# Tuning the minimum direct gap of MoSe2 (P6_3/mmc) by number of layers

The question addressed here is at which number of layers the minimum direct gap of MoSe2 (P6_3/mmc) comes to 2.086 eV within 0.005 eV. Calculations with HSE06@PBE in GPAW provide the answer. The calculations start from structures that had already been relaxed with PBE+D3(BJ). Calculations are available only at the settings 1, 2, 3 and 5 layers.

The search begins at 5 layers, where the result is 2.063 eV. The value from the first run, made at the end of the available range, is too low. The search accordingly moves to the settings that remain on one side, beginning with 2 layers, which gives 2.115 eV. The target lies between the results at 2 layers and 5 layers, so the next run is made at 3 layers, between them. It gives 2.083 eV. This is within the tolerance, and the search ends after three runs.